Search among crystals of space group I-42d for a crystal with a specified band gap

To identify a crystal with a band gap of 2.384 eV (tolerance 0.100 eV) among 16 crystals of space group I-42d, HSE06 calculations were run in VASP for one candidate at a time. These calculations were performed on structures previously relaxed with r2SCAN. The following table gives the mean atomic mass of each candidate, which was available beforehand.

| candidate | mean atomic mass (u) |
|---|---|
| CdGeP2 | 62 |
| SiS2 | 31 |
| SiTe2 | 94 |
| GaCuTe2 | 97 |
| NaInS2 | 50 |
| SiSnP2 | 52 |
| AlAgSe2 | 73 |
| SiSe2 | 62 |
| SiO2 | 20 |
| AlInP2 | 51 |
| AlCuS2 | 39 |
| AlCuTe2 | 86 |
| Be2SeS | 32 |
| LiGaS2 | 35 |
| GaAlAs2 | 62 |
| CdZnS2 | 60 |

Earlier results for crystals of space group I-42d showed that those with a higher mean atomic mass mostly had a smaller band gap. This guided the choice of candidates. The first candidate was Be2SeS, for which the band gap came out as 3.718 eV. The next candidate, NaInS2, was chosen for its higher mean atomic mass of 50 u, because the previous value was too high. It gave 3.078 eV. According to a linear estimate, the target corresponded to a mean atomic mass of about 70 u. The next candidate was AlAgSe2 (73 u), which gave 2.320 eV. This matched the target of 2.384 eV within the tolerance, so this crystal was the one being looked for.